# Finding a suitable density among crystals that contain arsenic

Among 9 crystals that contain arsenic, the aim was to find one with a density of 4.31 g/cm³, within 0.10 g/cm³. Each candidate was calculated separately with vdW-DF-cx in SIESTA. The following table lists the candidates with their mean atomic mass, which did not need to be calculated.

| candidate | mean atomic mass (u) |
|---|---|
| Ga2In2As3P (P3m1) | 78.10 |
| SrVAs2 (P2_1/c) | 72.10 |
| CdPbAsCl (P3m1) | 107.50 |
| AlGa2As3 (I-4m2) | 65.20 |
| Tl3AsS3 (R3m) | 112.03 |
| BaHgAsF (P4/nmm) | 107.96 |
| Al3As2P (I-4m2) | 43.63 |
| In5Sb3As2 (R3m) | 108.92 |
| AlGa2As2P (Cm) | 57.87 |

Since earlier results for crystals that contain arsenic mostly paired a higher mean atomic mass with a higher density, this was used to decide which candidate to try.

I started with Al3As2P, which gave 3.20 g/cm³. To bring the value up, a candidate with a higher mean atomic mass was needed. The choice was AlGa2As3, at 65.20 u, and its result was 4.58 g/cm³. A linear estimate based on the last two results gave a mean atomic mass of about 60.98 u. The closest remaining candidate, AlGa2As2P at 57.87 u, gave 4.25 g/cm³. The result was within the tolerance, so this crystal was the one looked for.